Problem: at which share of Se replaced by Te does the lattice parameter b of MgZnSe2 (P3m1) reach 4.3916 Å, within 0.0200 Å? I answer this with PBE calculations in VASP. For the calculations, I am limited to 0, 12.5, 62.5, 87.5 and 100 %.

A first run at 12.5 % yields 4.1827 Å. Too low. I need a second run to see which way to move, and at 87.5 % I obtain 4.4337 Å. Since the results at 12.5 % and 87.5 % bracket the target, I run next at 62.5 %, between the two, and get 4.3526 Å. Since 62.5 % and 87.5 % are adjacent settings whose results straddle the target of 4.3916 Å, and both fall outside the tolerance, no setting succeeds. I report 62.5 % as the closest, with 4.3526 Å, and an interpolated estimate of about 75 %.